Which of 14 crystals of three elements has a formation energy of -0.80 eV/atom, within 0.10 eV/atom? We calculate the formation energy one candidate at a time with LDA in SIESTA 5.4.2. For each candidate, the mean nearest-neighbour distance from earlier calculations is listed here.

```
candidate  structure  mean nearest-neighbour distance (Å)
CaZnCu4        P-6m2                                 2.51
HfMoN           P3m1                                 2.13
ZnSn3O4         Pmm2                                 2.10
ScAl3O6           R3                                 1.87
PdRuGe2         P2_1                                 2.49
ZrNb3N4         C2/m                                 2.16
LiSbTe2           C2                                 2.94
MgPbSe2         R-3m                                 2.83
HfPtSe4         C2/m                                 2.56
YTaO4           P2/c                                 1.96
NaBiO3           R3c                                 2.14
In2Cu2Au        P3m1                                 2.58
YAl3Ag2       P6/mmm                                 2.68
CdHg3I8         Pmm2                                 2.80
```

Earlier results for crystals of three elements show that those with a larger mean nearest-neighbour distance mostly have a higher formation energy. We use this to guide the choice.

First up is ScAl3O6, which gives -3.68 eV/atom. The result is below the target, which points to a crystal with a larger mean nearest-neighbour distance. For CdHg3I8, with a mean nearest-neighbour distance of 2.80 Å, the value obtained is -0.73 eV/atom. This crystal meets the target, and the search ends after two runs.